The task is to find one of 13 crystals that contain gallium whose density of states at the Fermi level is 0.30 states/eV per atom, within 0.01 states/eV per atom. The density of states at the Fermi level is obtained from calculations with r2SCAN in the unnamed code, made for a single candidate at a time. It should be said that the structures were not relaxed in these calculations but had been relaxed beforehand with PBE. Each candidate's mean atomic mass is known beforehand, as the following table shows.

```
candidate	structure	mean atomic mass (u)
NaGaInCuO4	P3m1	41.9
Ti2GaCuO6	P4/mmm	32.5
Al2GaCo2Pt	Cmmm	72.8
Al2Ga3Co5	R-3m	55.8
Mn5Al2Ga3	C2/m	53.8
Al2GaNi2Pt	Cmmm	72.7
Al2GaPd2Pt	Cmmm	88.6
Mn6GaAuC2	P4/mmm	62.0
Al2Ga3Fe5	C2/m	54.2
GaGeBiSe4	I-4m2	95.3
Mn2AlGa	Pmmm	51.6
ScGaGeSe4	I-4m2	71.9
Al2GaPtRu2	Cmmm	86.8
```

Earlier results for crystals that contain gallium show that those with a higher mean atomic mass mostly have a lower density of states at the Fermi level. This guides the choice among the candidates. The first candidate is Al2GaPtRu2, whose density of states at the Fermi level comes out as 0.20 states/eV per atom. To raise the result, a crystal with a lower mean atomic mass is chosen, namely Al2GaCo2Pt at 72.8 u, and it yields 0.30 states/eV per atom. With this value inside the tolerance, the crystal in question has been found.